Exercise: which of 11 crystals that contain magnesium has a density of 6.78 g/cm³, within 0.10 g/cm³? The density is calculated one candidate at a time with PBEsol in VASP 6.6.1. Known values of the mean atomic mass for the candidates are as follows.

| candidate | structure | mean atomic mass (u) |
|---|---|---|
| Cs2MgCdBr6 | P-3m1 | 88.2 |
| MgGa3InCdO8 | R3m | 42.0 |
| Mg6Bi3Sb | Cm | 89.5 |
| MgIn2GeN4 | I-4 | 47.8 |
| MgMnC2O6 | R-3 | 19.9 |
| MgZnGe2O4 | P3m1 | 37.4 |
| MgCuO2 | I4_1/amd | 30.0 |
| MgGa2O4 | R3m | 32.5 |
| Mg14AgSb | P-6m2 | 35.6 |
| MgInAgSn | F-43m | 91.4 |
| MgCuAgSiS4 | I-4 | 44.0 |

For crystals that contain magnesium, earlier results indicate that the density is mostly higher where the mean atomic mass is higher. The choice of candidates follows this trend. A first calculation, for MgGa3InCdO8, yields a density of 6.03 g/cm³. This is too low, so a crystal with a higher mean atomic mass is tried next: MgIn2GeN4, whose mean atomic mass is 47.8 u. It gives 5.88 g/cm³. The result for MgIn2GeN4 moved away from the target, against the rule of thumb. The mean atomic mass is therefore not the only factor. The search continues. Since the last result was too low, a candidate with a higher mean atomic mass was taken. For Cs2MgCdBr6 (88.2 u), 4.46 g/cm³ was obtained. This departs from the rule of thumb, since the result for Cs2MgCdBr6 moved away from the target. The mean atomic mass is not all that counts. The search continues. With the result too low, the search turns to a higher mean atomic mass. MgInAgSn, with 91.4 u, gives 6.84 g/cm³. The search therefore ends with this crystal.